This section determines, by PBE calculations in SIESTA, the pressure for which the volume per atom of Sr2NbBiO6 (P4/mmm) is 14.62 Å³, within 0.09 Å³. Runs are restricted to the settings 0, 5, 10 and 20 GPa.

Starting at 0 GPa, the calculation gives 15.71 Å³. At this stage the result was too high. It is known that pressure lowers the volume per atom. Accordingly, the search moved to 10 GPa, where the calculated value was 14.61 Å³. As this is within the tolerance of the target value, no further runs were made. The search required two runs. Interpolation between the runs places exactly 14.62 Å³ at about 9.91 GPa.